ZnS (wurtzite): the biaxial strain in the (11-20) plane that gives a volume per atom of 20.36 Å³ within 0.04 Å³ is sought. Each run uses revPBE in Quantum ESPRESSO 7.5. The available settings are -3.6, -2.4, -1.2 and 0 %, and no others can be run.

Starting at 0 %: 20.68 Å³. As stretching a crystal usually gives it more volume, a value that is too high calls for a step toward -1.2 %. That run gives 20.38 Å³. That meets the target of 20.36 Å³ within tolerance. Search closed after two runs.